I looked for the share of S replaced by Se that brings the lattice parameter a of LiAlS2 (R3m) to 3.8312 Å, within 0.0100 Å, using MACE-MPA-0 in MACE 0.3.16. Runs are limited to 0, 25, 75 and 100 %, and no other settings are available.

Starting at 100 %, the result is 3.9820 Å. Since the first run used an extreme setting and its value was too high, the search can only move one way from there. The next run, with 25 %, gave 3.8380 Å. This one is inside the tolerance, which ends the search.